A crystal with a chosen formation energy among crystals of space group F-43m

The task in this entry is to find, among 13 crystals of space group F-43m, one whose formation energy is -1.588 eV/atom within 0.080 eV/atom. Each candidate is calculated separately with PBE in VASP. The mean atomic mass of each candidate is already known and is listed below.

| candidate | mean atomic mass (u) |
|---|---|
| CuPdPtSn | 120.9 |
| MgAl4CuO8 | 23.1 |
| AgPd2Sn | 109.9 |
| Dy4MgNi | 122.2 |
| Al4CdCuO8 | 29.4 |
| Hf5SiN8 | 73.8 |
| Li2PtSb | 82.7 |
| InAgIr4O8 | 80.0 |
| Zn4SiSnO8 | 38.3 |
| BaSrMgTeO6 | 47.3 |
| Tm4MgFe | 126.0 |
| GaCo4AuS8 | 54.2 |
| LuZnAlPd | 93.4 |

In earlier results for crystals of space group F-43m, crystals with a higher mean atomic mass mostly had a higher formation energy. I rely on this when picking the next candidate.

The first candidate is Hf5SiN8, and its formation energy comes out as -1.451 eV/atom.

Since the result lies above the target, I choose a candidate with a lower mean atomic mass. It is GaCo4AuS8 (54.2 u), and the result is -0.428 eV/atom.

With GaCo4AuS8 the value moved the wrong way, which shows that mean atomic mass is not the only factor. I carry on. Since the result lies above the target, I choose a candidate with a lower mean atomic mass. It is MgAl4CuO8 (23.1 u), and the result is -2.631 eV/atom.

On a straight line through the last two results the target lies at a mean atomic mass of about 37.8 u, so I go to Zn4SiSnO8, which comes nearest among the rest at 38.3 u. It yields -1.632 eV/atom.

The search is complete after four runs, since this is the crystal sought.